The question is which biaxial strain in the (001) plane brings the density of SiGe (zinc blende) to 3.820 g/cm³ within 0.005 g/cm³. I calculate this with PBEsol in VASP. My calculations cover -0.75, 0, +0.75 and +1.5 % and nothing else.

Starting at +0.75 %, I get 3.857 g/cm³. The last result was too high. Since stretching a crystal usually lowers its density, the target lies toward +1.5 %, and that run gave 3.823 g/cm³. That is close enough to the target of 3.820 g/cm³, and the search ends here.